For LiNbO3 (R3c), the strain normal to the plane is to be brought to −0.451 %, within 0.080 %, by varying the biaxial strain in the (0001) plane. Calculations with PBE in VASP supply the values. Results can be obtained at -1.5, -0.75, +0.75 and +1.5 %, but not at intermediate settings.

Starting at +1.5 %, the calculation returns −0.787 %. The value so far is too low. Since a crystal that is stretched in a plane usually gets thinner across it, the next setting is +0.75 %. It gives −0.402 %.

The target was −0.451 %. This result is within the tolerance, so no further run is needed. Exactly −0.451 % would correspond, by interpolation, to about +0.845 %.